### Screening films that contain chlorine for a target electron affinity

From a set of 9 films that contain chlorine, a crystal with an electron affinity of 2.3 eV is sought, with a tolerance of 0.1 eV. The electron affinity is computed for one candidate at a time using PBEsol in Quantum ESPRESSO 7.5.

The following table gives the mean nearest-neighbour distance of each candidate, taken from previous calculations.

\begin{tabular}{lrrr}
\hline
candidate & crystal structure & film & mean nearest-neighbour distance (Å) \\
\hline
CsCl(110) & CsCl type & 5.7 Å & 3.416 \\
CaCl2(111) & fluorite & 11.5 Å & 2.861 \\
Zn2NCl(010) & Pna2\_1 & 7.3 Å & 1.954 \\
K5Br2Cl3(11-20) & R-3m & 6.8 Å & 3.103 \\
SrClF(11-20) & P6\_3/mmc & 8.2 Å & 2.537 \\
Li2AgCl3(010) & Immm & 13.1 Å & 2.534 \\
KCl(001) & rock salt & 12.5 Å & 3.102 \\
Cs3BrCl2(11-20) & P-3m1 & 9.9 Å & 3.347 \\
Sr2CN2Cl2(100) & C2/m & 9.5 Å & 2.030 \\
\hline
\end{tabular}

The selection of candidates is guided by earlier results for films that contain chlorine, in which a larger mean nearest-neighbour distance mostly goes with a smaller electron affinity.

For K5Br2Cl3(11-20), the first crystal considered, the calculation gives 1.6 eV.

This is too low, so a crystal with a smaller mean nearest-neighbour distance is chosen next: CaCl2(111), with a mean nearest-neighbour distance of 2.861 Å. It gives 2.3 eV.

This crystal is therefore the one sought, and the search ends after two runs.